We have 13 films that contain silicon and want the one whose work function is 4.802 eV, give or take 0.040 eV. Using PBEsol in the unnamed plane-wave code, we compute the work function candidate by candidate. Earlier calculations give us the mean nearest-neighbour distance of every candidate, listed below.

| candidate | crystal structure | film | mean nearest-neighbour distance (Å) |
|---|---|---|---|
| PdSi(001) | Pnma | 15.2 Å | 2.4209 |
| ZrHfCo4Si4(010) | C2/m | 5.5 Å | 2.3114 |
| TaSi3C4(11-20) | P3m1 | 4.7 Å | 1.8487 |
| CoNiSi4(100) | C2/m | 12.3 Å | 2.2800 |
| Hf3Si2(101) | P4/mbm | 9.6 Å | 2.5939 |
| W2MoSi5Ge(010) | Cm | 4.5 Å | 2.5050 |
| PtIrSiGe(010) | Pmc2_1 | 6.1 Å | 2.3611 |
| TiSi(100) | Cmmm | 7.2 Å | 2.6159 |
| SiGe2Pb(010) | Pmn2_1 | 8.5 Å | 2.4526 |
| NiPdSi2(100) | Pmn2_1 | 6.8 Å | 2.2822 |
| CoNi2IrSi2Ge2(001) | – | 9 Å, Ir at the surface | 2.3277 |
| Ti2PdSi2Ge(010) | – | 9 Å, Pd at the surface | 2.5370 |
| TaWSi4(010) | Cmmm | 4.0 Å | 2.4999 |

For films that contain silicon, earlier results suggest a simple rule: a larger mean nearest-neighbour distance mostly means a smaller work function. We follow it here.

The first candidate, SiGe2Pb(010), comes out at 3.973 eV.

Too low, so we move to a smaller mean nearest-neighbour distance and try CoNiSi4(100) (2.2800 Å), which gives 4.925 eV.

Drawing a straight line through the two latest results, we expect the target near a mean nearest-neighbour distance of 2.3023 Å. We take ZrHfCo4Si4(010) (2.3114 Å) and get 4.601 eV.

Below the target, so we choose NiPdSi2(100), whose mean nearest-neighbour distance of 2.2822 Å is smaller, and obtain 4.711 eV.

Let's close this search. Our rule and the runs so far tell us the right crystal should sit between 2.2800 Å and 2.2822 Å in mean nearest-neighbour distance. There is no remaining candidate in that interval. Of everything we computed, NiPdSi2(100) came closest, with 4.711 eV.